Adjusting pressure to reach a given mean nearest-neighbour distance in ZrWO5 (Pmm2)

The pressure that brings the mean nearest-neighbour distance of ZrWO5 (Pmm2) to 1.8804 Å ± 0.0002 Å is sought, using PET-MAD-S 1.6 in UPET. Calculations can be set up at 0, 5, 10 and 20 GPa and at no other settings.

Starting at 0 GPa gives 1.8810 Å. Pressure usually brings the atoms closer together. As the value is too high, 5 GPa is the next setting to try. It gives 1.8805 Å. The result lies within the tolerance, and no further runs are needed.